I search 12 films with (110) faces for a surface energy of 0.39 J/m², within 0.03 J/m², calculating each candidate in turn with SevenNet-l3i5+D3(BJ) in SevenNet.

For each candidate, the mean nearest-neighbour distance from earlier calculations is:

| candidate | crystal structure | film | mean nearest-neighbour distance (Å) |
|---|---|---|---|
| MgTe(110) | zinc blende | 6.9 Å | 2.74 |
| CuInS2(110) | I-42d | 5.9 Å | 2.29 |
| NaF(110) | rock salt | 16.4 Å | 2.28 |
| Na3Bi(110) | Fm-3m | 10.8 Å | 3.18 |
| SrCl2(110) | fluorite | 17.1 Å | 2.97 |
| CsRbClF(110) | P4mm | 6.3 Å | 2.84 |
| CaSe(110) | rock salt | 10.5 Å | 2.89 |
| InCuSe2(110) | I-42d | 4.2 Å | 2.44 |
| AlSb(110) | zinc blende | 4.4 Å | 2.64 |
| GaAs(110) | zinc blende | 8.0 Å | 2.44 |
| TaRhO4(110) | I4_1md | 9.5 Å | 1.94 |
| HfSiO4(110) | F-43m | 5.9 Å | 1.69 |

In earlier results for films with (110) faces, the surface energy mostly went down when the mean nearest-neighbour distance went up. This guides the search.

I start with NaF(110), which gives 0.89 J/m². Too high, so I move to a larger mean nearest-neighbour distance and pick CaSe(110) (2.89 Å). The result is 1.04 J/m². The result for CaSe(110) moved away from the target, against the rule of thumb, so the mean nearest-neighbour distance is not all that counts. I continue the search. We need to come down, so we choose Na3Bi(110), whose mean nearest-neighbour distance is larger, at 3.18 Å. This gives 0.40 J/m². That matches the target of 0.39 J/m² within the tolerance, and I stop after three runs.